### Films that contain lead screened for ionisation energy

The search looks among 10 films that contain lead for one with an ionisation energy of 4.45 eV ± 0.02 eV. Candidates are calculated one by one with PBEsol in VASP 6.6.1.

Earlier calculations give the band gap of each candidate, listed below.

\begin{tabular}{lrrr}
\hline
candidate & crystal structure & film & band gap (eV) \\
\hline
Pb4Te2SeS(010) & C2/m & 4.4 Å & 1.324 \\
PbTe(001) & – & 10 Å, Pb at the surface & 0.757 \\
CdPbTeSe(11-20) & P3m1 & 9.2 Å & 1.316 \\
Cd2Pb3Te4Se(11-20) & R-3m & 4.4 Å & 1.109 \\
PbClF(100) & P4/nmm & 8.1 Å & 3.801 \\
CaPbS2(11-20) & R-3m & 8.1 Å & 1.849 \\
PbS(11-20) & NiAs type & 8.1 Å & 0.851 \\
Sn2Pb3Te4Se(100) & I4mm & 4.5 Å & 0.936 \\
YAuPb(110) & half-Heusler & 4.8 Å & 0.384 \\
Pb5Te3Se2(11-20) & R-3m & 4.5 Å & 1.182 \\
\hline
\end{tabular}

Earlier results show a trend for films that contain lead. Those whose band gap is larger mostly have a higher ionisation energy, and this guides the selection.

1. Candidate 1, Pb5Te3Se2(11-20), yields 4.72 eV.
2. Too high. Next is PbS(11-20), whose band gap is smaller at 0.851 eV. Result: 4.45 eV.

PbS(11-20) meets the target with 4.45 eV, after two runs.